## Adjustment of biaxial strain in the (001) plane to reach a prescribed mean nearest-neighbour distance for Si3SnO8 (P2/m)

The biaxial strain in the (001) plane at which the mean nearest-neighbour distance of Si3SnO8 (P2/m) reaches 1.825 Å within 0.001 Å is sought. It is determined by MACE-MPA-0 calculations with MACE 0.3.16. Runs are restricted to -1.6, -0.8, 0, +0.8 and +1.6 %, and no other settings can be used.

A first run is made at 0 %, giving 1.830 Å.

It is known that stretching a crystal usually moves its atoms apart. With the current value too high, -0.8 % was therefore chosen next, and 1.825 Å was obtained. Since the target is reached within the tolerance, the search is complete.